Locating the thickness of a film with (110) faces that yields a desired minimum direct gap for CdTe (zinc blende)

The aim is a minimum direct gap of 1.36 eV (tolerance 0.02 eV) for CdTe (zinc blende), to be reached by varying the thickness of a film with (110) faces. Calculations use PBE in GPAW. Runs can be carried out only at 7, 9.3, 11.7 and 14 Å, with no intermediate settings.

We start at 7 Å and obtain 1.45 eV.
The opening run at the edge of the range produced a value that is too high. With one side excluded, the search continues at 9.3 Å, which yields 1.37 eV.
This lies within the tolerance, and the search ends after two runs.